Finding the biaxial strain in the (001) plane at which W4Si7Ge (Pm) reaches a target density

Our aim is to find the biaxial strain in the (001) plane at which W4Si7Ge (Pm) has a density of 9.860 g/cm³, within 0.030 g/cm³. To this end we carry out a series of PBE calculations in VASP. The only settings at which we can run the calculation are -1.6, -0.8, 0, +0.8 and +1.6 %.

Our first run is made at -1.6 % and returns 10.267 g/cm³. So far the result is too high. Physics tells us that stretching a crystal usually lowers its density, and following that hint we move to 0 %, where the value comes out at 10.004 g/cm³. If we draw a straight line through the last two results, it meets the target at roughly +0.88 %. We therefore run at +0.8 %, the closest setting available, and obtain 9.873 g/cm³. This meets the target of 9.860 g/cm³ within the tolerance, which brings the search to an end.

All of the runs described above appear in the table below, which keeps them in the order in which they were made.

```
strain (%)	density (g/cm³)
-1.6	10.267
0	10.004
0.8	9.873
```